**Pressure and the lattice parameter a of Cu (fcc)**

The task is to find the pressure that brings the lattice parameter a of Cu (fcc) to 3.5108 Å. A deviation of up to 0.0050 Å is accepted. We use PET-OMat-S in UPET. We can compute results at 0, 4, 8 and 16 GPa, and at no other setting.

The search begins at 0 GPa, with a result of 3.6120 Å.

The value so far is too high. It is known that pressure usually shortens the lattice parameters. The next run therefore used 4 GPa and gave 3.5813 Å.

The last two runs suggest, on a straight line, about 13.2 GPa. So the next run is at 16 GPa, the nearest setting. It gives 3.5084 Å.

The result lies within the tolerance. No further runs are needed.